## Finding the biaxial strain in the (001) plane that gives Al3In2As5 (C2) the wanted strain normal to the plane

Task: find the biaxial strain in the (001) plane at which the strain normal to the plane of Al3In2As5 (C2) reaches 0.79 %, within 0.20 %. We answer this with PBE calculations in the unnamed plane-wave code. Pick the setting from this list: -2, -1, +1 and +2 %. Other values cannot be run.

First we calculate at +2 %. This gives -1.54 %.

The value so far is too low. Since a crystal that is stretched in a plane usually gets thinner across it, we move to -1 %. It gives 0.80 %.

This is within the tolerance, so the search ends.